Task: search 11 crystals that contain sulfur for a longitudinal speed of sound of 5.2 km/s within 0.1 km/s, running PET-OMat-S in UPET for one candidate at a time. For each candidate, the mean atomic mass is given:

```
candidate     structure  mean atomic mass (u)
Mg3Zn3Se4S2       P-4m2                 54.09
MgZnCd2Se2S2       Fmm2                 67.07
MnS           rock salt                 43.50
K2BiSbS4           C2/m                 67.15
CdAg2SnTe3S          Cm                107.71
CdHg5S6              Pm                108.98
Hg5TeSe3S          Imm2                139.95
Hg2Pb2Se3S           Pm                135.57
KAsS2              R-3m                 44.53
MgCdHg2Te3S        Amm2                119.09
Mg4Cd4Se3S5         R3m                 59.00
```

For crystals that contain sulfur, earlier results show that those with a higher mean atomic mass mostly have a lower longitudinal speed of sound, so the choice follows mean atomic mass.

We start with CdHg5S6: 3.3 km/s.

To bring the value up, we choose a lower mean atomic mass. MnS has 43.50 u and gives 5.3 km/s.

The search ends here: this crystal is the one sought, after two runs.